## Which of the crystals with the rock-salt structure comes closest to the wanted maximum zone-centre phonon frequency without LO shift

This page tracks a search through 10 crystals with the rock-salt structure for a maximum zone-centre phonon frequency without LO shift of 176.1 cm⁻¹ within 20.0 cm⁻¹, with each candidate calculated separately in the unnamed plane-wave code at the r2SCAN level.

We start from the volume per atom of each candidate, which earlier calculations provide, as shown in the following table.

```
candidate  volume per atom (Å³)
ZnS                        16.2
LiH                         8.0
HgS                        21.0
CdS                        20.3
SrS                        27.6
CaS                        23.1
VC                          8.9
ScSe                       20.4
MgS                        17.6
PaC                        16.5
```

To pick candidates, we rely on what earlier results for crystals with the rock-salt structure show: those with a larger volume per atom mostly have a lower maximum zone-centre phonon frequency without LO shift.

For LiH, the first candidate, the calculation yields 606.5 cm⁻¹. The target lies below this value. The next crystal should have a larger volume per atom, and CaS, at 23.1 Å³, is chosen. Its result is 228.5 cm⁻¹. Because the result is too high, we choose SrS next, whose volume per atom of 27.6 Å³ is larger. Its value is 184.6 cm⁻¹. This is the crystal we were looking for, so the search ends here, after three runs.